This problem asks for the strain along [0001] under uniaxial stress that brings the volume per atom of CaZn2P2 (P-3m1) to 18.688 Å³, within 0.020 Å³. Each run is an r2SCAN calculation in VASP. Calculations can be carried out only at the following settings: -3, -2, -1 and 0 %.

The first run, at 0 %, gives 19.030 Å³. With the value too high, the choice of the next setting follows from physics: stretching a crystal usually gives it more volume. The run at -1 % gives 18.910 Å³.

The straight line through the two most recent results meets the target at roughly -2.8 %. At -3 %, the nearest setting available, the result is 18.675 Å³. The result agrees with the target of 18.688 Å³ within the tolerance, so the search is complete after three runs.